To find the biaxial strain in the (0001) plane that gives ZnCdO2 (P3m1) a mean nearest-neighbour distance of 2.049 Å (within 0.001 Å), I ran SevenNet with SevenNet-0 at several settings. We can only run it at -1.5, -1, -0.5 and 0 %.

The first run, at 0 %, gave 2.052 Å. We are too high at this point. It is known that stretching a crystal usually moves its atoms apart. That points to −0.5 %, which gives 2.049 Å. This lies within the tolerance of the target. The search took two runs.